At what share of Sn replaced by Si would the mean nearest-neighbour distance of GeSn (Fmmm) reach 2.583 Å, within 0.007 Å? Calculations with PBE in the unnamed plane-wave code were used to find out. Only a fixed set of settings was available for the simulations: 0, 25, 50, 75 and 100 %.

Starting at 50 %, the calculation returned 2.639 Å. Too high, and with only one point the direction was unknown. A second run at 75 % gave 2.638 Å.

The change was in the right direction but too small, so 100 % was tried next and gave 2.578 Å. This matched 2.583 Å closely enough, and the search was complete.